Screening crystals of three elements by effective electron mass

Which of 13 crystals of three elements has an effective electron mass of 0.235 mₑ, within 0.020 mₑ? We calculate the effective electron mass for one candidate at a time, with r2SCAN in the unnamed code. The crystal structures come from an earlier relaxation with PBE. Earlier work gives us the band gap for all candidates. The table collects them.

\begin{tabular}{lr}
\hline
candidate & band gap (eV) \\
\hline
TiWO5 (Pmn2\_1) & 1.50 \\
Sc7AlN8 (C2/m) & 0.50 \\
Si3SnO8 (Pmm2) & 3.87 \\
W2TeO9 (Cm) & 1.86 \\
Si2PbN4 (Cc) & 1.03 \\
SnPb6Se7 (I4/mmm) & 0.39 \\
GaIn4P5 (R3m) & 0.74 \\
CaMnSe2 (I4\_1/amd) & 1.70 \\
Ca3Zn2O5 (R-3m) & 3.36 \\
Mg4Zn3O7 (R-3m) & 2.46 \\
SrZrO3 (I4/mcm) & 4.17 \\
CdRh2O4 (spinel) & 1.20 \\
MgZn3O4 (Cm) & 1.68 \\
\hline
\end{tabular}

We draw on earlier results for crystals of three elements. In these, a larger band gap mostly means a larger effective electron mass. That steers the choice.

1. The first candidate is GaIn4P5. Its effective electron mass comes out as 0.081 mₑ.
2. The result lies below the target. The next candidate needs a larger band gap. We take MgZn3O4 (1.68 eV) and get 0.242 mₑ.

So this crystal is the one we want. The search ends.